Among 13 crystals of space group P3m1, the aim is to find one whose Debye temperature equals 691 K to within 20 K. Candidates are calculated one after another with PET-MAD-S 1.6 in UPET 0.3.1.

Earlier calculations give the mean nearest-neighbour distance of each candidate, listed in the following table.

| candidate | mean nearest-neighbour distance (Å) |
|---|---|
| TiTa2Nb3N6 | 2.2068 |
| ScGa5N6 | 1.9603 |
| In6PN5 | 2.1882 |
| YZnAgP2 | 2.5776 |
| Si4SnC5 | 1.9016 |
| ZrWC | 2.1902 |
| GeSnPb2 | 2.7981 |
| Al2InSb3 | 2.6946 |
| HfCuN2 | 1.9934 |
| Mg2Hg4Se3S3 | 2.5611 |
| Ga2AsP | 2.3879 |
| Sc2AlGa3N6 | 2.1210 |
| CuAg2Sn | 2.7470 |

For crystals of space group P3m1, earlier results indicate that the mean nearest-neighbour distance and the Debye temperature mostly move in opposite directions: a larger mean nearest-neighbour distance tends to accompany a smaller value of Debye temperature. The choice of candidates follows this. For Si4SnC5, the first candidate, the calculation gives 866 K. This result is too high, so the next candidate has a larger mean nearest-neighbour distance: Sc2AlGa3N6, with 2.1210 Å. It gives 755 K. From a linear estimate, the target corresponds to a mean nearest-neighbour distance of about 2.2475 Å. The search continues with TiTa2Nb3N6, whose mean nearest-neighbour distance of 2.2068 Å is nearest, and obtains 694 K. This is the crystal that was looked for, and the search ends.